Locating the share of Hg replaced by Zn at which KHgSb (P-6m2) reaches a set mean nearest-neighbour distance

For KHgSb (P-6m2), we look for the share of Hg replaced by Zn at which the mean nearest-neighbour distance equals 3.027 Å to within 0.002 Å. Each run uses PBE in VASP 6.6.1. Calculations can be done at 0, 33.3, 66.7 and 100 % only, which sets the resolution of the answer.

Starting from 33.3 %, the calculation returns 3.072 Å. The first value is too high, and one point gives no direction. The run at 0 % returns 3.178 Å. Reversing direction, the run at 66.7 % returns 3.026 Å. The result is close enough to 3.027 Å, and no further runs are needed.